**Which of the crystals of three elements has the wanted band gap?**

The question here is which of 10 crystals of three elements reaches a band gap of 4.2 eV, give or take 0.2 eV. We calculated the band gap one candidate at a time, using HSE06@PBE in GPAW 26.7.0. All crystal structures come from an earlier relaxation with r2SCAN. The table below lists the mean atomic mass of each candidate, which we already know.

| candidate | mean atomic mass (u) |
|---|---|
| ZnGa2S4 (I-4) | 47.6 |
| Mg3Al2S6 (R3) | 29.0 |
| Mg5HgTe6 (Cm) | 90.6 |
| Al2InAs3 (P3m1) | 65.6 |
| NaMgSb (P4/nmm) | 56.4 |
| Ca2SiO4 (P-3m1) | 24.6 |
| Hf3SnO8 (I2_12_12_1) | 65.2 |
| CaGe6N8 (Imm2) | 39.2 |
| Zn7HgTe8 (Pm) | 104.9 |
| Cs2CO3 (P6_3/mcm) | 54.3 |

Our choice was guided by earlier results for crystals of three elements, where those with a higher mean atomic mass mostly have a smaller band gap. The first candidate is Zn7HgTe8, and its band gap comes out as 1.6 eV. The value is below the target, so we picked Al2InAs3, which has a lower mean atomic mass (65.6 u). Its result is 1.6 eV. That falls short of the target. Moving to a lower mean atomic mass, we tried Ca2SiO4 at 24.6 u, which gives 6.0 eV. From a straight line through the last two results, the target lies at a mean atomic mass of about 41.4 u. The nearest candidate left is CaGe6N8, with 39.2 u, giving 4.2 eV. That is close enough, so this is the one.